Finding the biaxial strain in the (010) plane at which Si2GeN4 (Pm) reaches a chosen minimum direct gap

For Si2GeN4 (Pm), the question is what biaxial strain in the (010) plane gives a minimum direct gap of 5.33 eV, within 0.01 eV. Runs at different settings were calculated in GPAW 26.7.0 with HSE06@PBE. For the relaxation of the crystal structures, PBE was used, a different method from the one behind these values. No settings other than -2.25, -1.5, -0.75 and 0 % can be used in the calculations.

A first run is made at 0 %, and it gives 5.08 eV. Since the first result was too low and it came from the setting at the very end of the range, the search had to move in the only direction left. This led to −0.75 %, which gave 5.22 eV. Drawing a straight line through the last two results puts the target at about −1.34 %. The closest available setting is −1.5 %, and there the value is 5.31 eV. The result is closer but still short of the target, so the next run is at −2.25 %, further in the same direction. It gives 5.33 eV. The result is within the tolerance, so the search is complete after four runs.